**On the biaxial strain in the (11-20) plane required for a given density of states near the Fermi level of IrRu3 (P-3m1)**

This section seeks the biaxial strain in the (11-20) plane that brings the density of states near the Fermi level of IrRu3 (P-3m1) to 0.787 states/eV per atom within 0.005 states/eV per atom, using a series of SCAN calculations in VASP. Prior to these calculations, all structures were relaxed with r2SCAN. The set of settings at which calculations were possible is limited to -2, -1, 0, +1 and +2 %.

The starting point is 0 %, for which the calculation returns 0.762 states/eV per atom.

As the value is too low and the direction of change is not yet known, a further calculation is performed at +2 %. It gives 0.825 states/eV per atom.

On a linear estimate from the last two points, the target should be reached at roughly +0.8 %. At +1 %, the nearest setting available, the calculation gives 0.790 states/eV per atom.

This value meets the target of 0.787 states/eV per atom within the tolerance, so no further runs are required.